Selecting from crystals that contain phosphorus on the basis of band gap

Here 9 crystals that contain phosphorus are searched for a band gap of 5.83 eV, within 0.05 eV, with one candidate at a time calculated by AM05 in SIESTA 5.4.2. All structures had first been relaxed with r2SCAN. The table below lists the mean atomic mass, already known, for each candidate.

```
candidate,mean atomic mass (u)
Nb2V2Si4As3P (I4mm),54.65
In6SbAs3P2 (Pm),91.45
Hg2GeSnAsP3 (P1),95.05
Nb2AsP (Cm),72.93
Ga2InAsP2 (Cc),65.19
OsP2 (Pnnm),84.06
ZnSiAsP (Cc),49.84
Al7Sb2As4P (R3m),54.50
CsP2H5O8 (P-1),20.49
```

For crystals that contain phosphorus, earlier results indicate that the band gap is mostly smaller where the mean atomic mass is higher. The search uses this as a guide.

The search starts with Nb2AsP, which gives 0.00 eV.

That is too low, so a crystal with a lower mean atomic mass comes next: CsP2H5O8, whose mean atomic mass is 20.49 u. It gives 5.85 eV.

The crystal thus meets the target within the tolerance, and the search ended.